### Tuning the band gap of Sr2SiCN4 (C2/m) by adjusting the biaxial strain in the (001) plane

We want to find the biaxial strain in the (001) plane at which Sr2SiCN4 (C2/m) has a band gap of 1.603 eV, allowing a tolerance of 0.010 eV. The calculations use r2SCAN in VASP 6.6.1. The calculations are restricted to the following settings: -2.4, -1.6, -0.8 and 0 %.

At 0 %, the starting point, the result is 1.787 eV. With the first run at the extreme setting and its value too high, there is no room to move outward. The search proceeds with −0.8 % and obtains 1.697 eV. A straight line through the last two runs reaches the target at about −1.64 %. The nearest available setting is −1.6 %, which gives 1.606 eV. The search is therefore complete after three runs.